The task is to find a uniaxial strain along z for Al2O3 (corundum). At that uniaxial strain along z, the band gap should be 5.78 eV, within 0.02 eV. Calculations with PBEsol in the unnamed plane-wave code answer this. The settings at which a calculation may be performed are restricted to 0, +0.75, +1.5, +2.25 and +3 %.

The first result is 6.03 eV. It comes from the run at 0 %. The first run used a setting at one end of the range. Its result was too high. Only settings on one side remain. The next run uses +0.75 %. It gives 5.96 eV. Draw a straight line through the last two results. It meets the target near +2.68 %. The closest setting is +3 %, which gives 5.63 eV. A straight line through the last two runs reaches the target at about +1.98 %. The nearest available setting is +2.25 %. It gives 5.74 eV. One result is above the target, the other below. They come from +0.75 % and +2.25 %. The next run is at +1.5 %, and it yields 5.85 eV. Between +1.5 % and +2.25 % there is no other setting. The target, 5.78 eV, falls between their results. Neither is close enough. The best result is 5.74 eV, from +2.25 %. Interpolating linearly gives an estimate of about +1.98 %.